Finding the biaxial strain in the (11-20) plane at which ZnS (R3m) reaches a target volume per atom

Which biaxial strain in the (11-20) plane gives ZnS (R3m) a volume per atom of 21.04 Å³? We accept results within 0.06 Å³. The calculations use UPET with PET-OMat-S. Only a fixed set of settings can be used. These are -1.5, 0, +1.5 and +3 %.

We start at 0 %. The result is 20.21 Å³. So far the result is too low. Because stretching a crystal usually gives it more volume, the next setting is +3 %. It gives 21.01 Å³. The value matches 21.04 Å³ within the tolerance, and no further run is needed.